The search seeks, among 8 crystals that contain lutetium, one with an elastic constant C11 of 177 GPa to within 8 GPa, calculating each candidate in turn with PBE in VASP.

The formation energy of each candidate, known from earlier calculations, is listed below.

```
candidate	structure	formation energy (eV/atom)
Lu2HgS4	spinel	-1.519
GdLuO3	P3m1	-3.522
LuH2	fluorite	-0.653
LuAl2	cubic Laves	-0.486
LaLuGa2O6	P4/mmm	-2.470
Lu2ZnS4	spinel	-1.681
LuN	rock salt	-1.886
NaLuO2	I4_1/amd	-2.882
```

Earlier results for crystals that contain lutetium show that those with a higher formation energy mostly have a lower elastic constant C11, which guides the choice of candidates. Calculation begins with NaLuO2, whose elastic constant C11 is 244 GPa. To lower the result, LuN, with a higher formation energy of -1.886 eV/atom, is calculated next: 372 GPa. LuN moves the result away from the target, so more than formation energy matters. To lower the result, LuAl2, with a higher formation energy of -0.486 eV/atom, is calculated next: 180 GPa. This crystal is therefore the one sought, and the search ends.